**Screening crystals of three elements for a chosen band gap**

Among 11 crystals of three elements, we are looking for one with a band gap of 8.438 eV, within 0.300 eV. We compute the band gap for one crystal after another, using evGW0@r2SCAN in VASP. We took the structures as relaxed with HSE06+D3 and did not relax them again.

The mean atomic mass is known for each crystal on the list:

| candidate | structure | mean atomic mass (u) |
|---|---|---|
| NbAlF8 | Amm2 | 27.19 |
| Al2TeSe | P-6m2 | 65.13 |
| In2TeSe | P-3m1 | 109.05 |
| ZrSeS | P2/m | 67.42 |
| In2TeSe | P-6m2 | 109.05 |
| InSiTe3 | P-31m | 105.14 |
| NbGaF8 | Cmmm | 31.46 |
| Bi2Te2S | R-3m | 141.04 |
| ScNbF8 | Amm2 | 28.98 |
| Zr2SeS3 | P-3m1 | 59.60 |
| Ga2TeSe | P-6m2 | 86.50 |

Earlier results for crystals of three elements show that those with a higher mean atomic mass mostly have a smaller band gap, and we use this to guide the choice.

The first candidate is Zr2SeS3, which gives 1.669 eV.

As the result falls short of the target, NbAlF8, with a lower mean atomic mass of 27.19 u, is calculated next and gives 10.471 eV.

Linearly, the last two results point to a mean atomic mass near 34.68 u. The closest candidate still open is NbGaF8 at 31.46 u, which gives 8.483 eV.

That settles it: this is the crystal we were looking for, found after three runs.